# Searching crystals of four elements for a target effective hole mass

There are 10 crystals of four elements to choose from. We want one with an effective hole mass of 3.1 mₑ, give or take 0.1 mₑ. Each candidate is calculated in turn with r2SCAN in the unnamed code. The atom positions and cell shapes come from an earlier relaxation with PBEsol.

Earlier calculations give the minimum direct gap of each candidate. The table lists them.

<table>
<tr><th>candidate</th><th>structure</th><th>minimum direct gap (eV)</th></tr>
<tr><td>ZnCd2HgSe4</td><td>Cm</td><td>0.3</td></tr>
<tr><td>AlGa2InO6</td><td>Cm</td><td>3.0</td></tr>
<tr><td>Ba2VAlO6</td><td>Pmm2</td><td>1.3</td></tr>
<tr><td>Zn2CdHgS4</td><td>P3m1</td><td>1.3</td></tr>
<tr><td>KScTi2O6</td><td>Amm2</td><td>3.5</td></tr>
<tr><td>LaScAl2O6</td><td>P4/nbm</td><td>3.4</td></tr>
<tr><td>TiSiSn2O8</td><td>P3m1</td><td>3.7</td></tr>
<tr><td>ZnCd3HgTe5</td><td>Cm</td><td>0.9</td></tr>
<tr><td>Zr2Hf2GeO10</td><td>R-3m</td><td>3.0</td></tr>
<tr><td>SrSc2ZrO6</td><td>R32</td><td>3.7</td></tr>
</table>

For crystals of four elements, earlier results point one way. When the minimum direct gap is larger, the effective hole mass is mostly larger too. That helps decide which candidate to try. Ba2VAlO6 comes first. It gives 1.4 mₑ. Too low. KScTi2O6 has a larger minimum direct gap, namely 3.5 eV, so it comes next. It gives 1.6 mₑ. The result is below the target. We turn to a crystal with a larger minimum direct gap: TiSiSn2O8, at 3.7 eV. Its result is 3.1 mₑ. That is close enough to 3.1 mₑ. The search among the crystals ends here.